Which of these 13 crystals that contain titanium comes to a density of 6.21 g/cm³, within 0.20 g/cm³? Each is calculated in turn with PET-OMat-S using UPET 0.3.1.

The candidates and their known mean atomic masses are as follows.

```
candidate           mean atomic mass (u)
ZrTi2MoSi4 (Pmm2)                  49.41
TiAl2Co2W (Imm2)                   67.26
TiV3O8 (Cmmm)                      27.39
TiMoSi4 (Amm2)                     42.69
LaTiTaO6 (P312)                    51.52
Ti5TaAl2C4 (P3m1)                  43.52
Ti3TaCo8 (R3m)                     66.33
TiAl8Ni3 (C222)                    36.65
TiVN2 (R-3m)                       31.71
TiNbAl2Ni4 (R-3m)                  53.69
ZrTiAs2 (P-6m2)                    72.23
TiTaNb2N4 (P4/mmm)                 58.83
HfTiCrN3 (Imm2)                    53.40
```

The choice of candidate follows a pattern seen earlier for crystals that contain titanium. Where the mean atomic mass is higher, the density is mostly higher as well.

Starting with TiAl2Co2W, we obtain a density of 8.38 g/cm³.

Too high. The next candidate should have a lower mean atomic mass, so we take ZrTi2MoSi4 (49.41 u). Its result is 5.22 g/cm³.

Based on a straight line through the last two values, the target lies at a mean atomic mass of approximately 55.00 u. The closest candidate not yet calculated is TiNbAl2Ni4, at 53.69 u, and its result is 6.81 g/cm³.

A straight line through the last two results puts the target at a mean atomic mass of about 52.07 u. Of the remaining candidates, LaTiTaO6 comes nearest, with 51.52 u, and it gives 6.21 g/cm³.

With a value this close to the target of 6.21 g/cm³, this crystal is the answer, found after four runs.